Which of the 12 crystals that contain germanium has an elastic constant C12 within 6.0 GPa of 43.3 GPa? I calculated the candidates in turn with MACE-MPA-0, using MACE.

Listed here is the volume per atom of each candidate, as obtained in earlier calculations.

```
candidate              volume per atom (Å³)
Ni3Si4Ge (R3)                         12.89
ZrNiGe2 (P4/nmm)                      16.38
PtGeAs (half-Heusler)                 19.02
HfGeN2O (I4mm)                        15.53
TiGe (rock salt)                      16.97
ZnGeP2 (P-4m2)                        20.60
Pd4GeSn (P-6m2)                       16.42
Hg2SiGeN4 (P3m1)                      13.37
MnCoRhGe (F-43m)                      13.10
GeSe (rock salt)                      22.69
MoSiGe (P4mm)                         14.50
MgGeSeC (R3m)                         20.26
```

Among crystals that contain germanium, a larger volume per atom has generally gone together with a lower elastic constant C12 in earlier results. The selection here is guided accordingly. The calculation for GeSe, the first candidate, gives 13.8 GPa. Too low, so ZnGeP2 was next, as its volume per atom of 20.60 Å³ is smaller. The result was 40.8 GPa. This crystal is accordingly the one that was being looked for, and no further candidates need to be examined.